Which of these 11 crystals that contain gallium has an effective hole mass of 0.44 mₑ, within 0.02 mₑ? To find out, we calculate the effective hole mass candidate by candidate, with GLLB-SC in GPAW 26.7.0. Before these calculations, the structures were relaxed with a different method, r2SCAN.

The following table gives the band gap for each candidate, as obtained in earlier calculations.

```
candidate  structure  band gap (eV)
ZnAlGaS4         I-4          4.831
AlGa3O6           R3          5.762
GaAlAs2          R3m          1.554
Ga3AlAs4        P3m1          1.202
Ga2TeSe2          P1          2.095
Ga2AsP            Cm          1.873
Ga3Ru       P4_2/mnm          0.633
Ga2BP3          Imm2          1.416
Ga2HgS4         Ama2          1.707
Al2GaInP4         Pm          2.539
GaBN2           P3m1          4.549
```

To choose among the candidates, we use a trend seen in earlier results for crystals that contain gallium: those with a larger band gap mostly show a larger effective hole mass. The first candidate is Ga2BP3, and its effective hole mass comes out as 0.26 mₑ. We are below the target, and a crystal with a larger band gap comes next: Ga2TeSe2, at 2.095 eV. Its result is 0.37 mₑ. From a linear estimate based on the last two runs, the target should lie at a band gap near 2.527 eV. The closest candidate left is Al2GaInP4, with 2.539 eV. Its result is 0.44 mₑ. The result lies within the tolerance, which makes this the crystal sought. No further candidates need to be checked.